**Finding a prescribed minimum direct gap within crystals that contain nitrogen**

Using PBE0 in the unnamed plane-wave code, we calculate the minimum direct gap of one candidate after another from 9 crystals that contain nitrogen until one comes within 0.06 eV of 7.29 eV. The crystal structures had been relaxed beforehand with another method, PBEsol.

The mean atomic mass of each candidate is known already. The values are these:

| candidate | mean atomic mass (u) |
|---|---|
| ScGaN2 (R-3m) | 35.7 |
| YSc2Al3N6 (Cm) | 28.7 |
| Sc4InN5 (R-3m) | 36.5 |
| Si2N2O (Cmc2_1) | 20.0 |
| NaScZn4N4 (P2/m) | 38.5 |
| Sc2Al3BN6 (Cm) | 22.1 |
| Sc2AlInN4 (R-3m) | 36.0 |
| Sc4GaN5 (R-3m) | 32.0 |
| Sc3GaN4 (R-3m) | 32.6 |

Earlier results for crystals that contain nitrogen show that those with a higher mean atomic mass mostly have a smaller minimum direct gap. This guides the choice of the next candidate. For the first candidate, YSc2Al3N6, the minimum direct gap comes out at 4.60 eV. The result is below the target. We therefore move to a lower mean atomic mass and take Si2N2O (20.0 u), which gives 7.29 eV. The result fits the target, so this is the crystal in question. In all, two runs were made.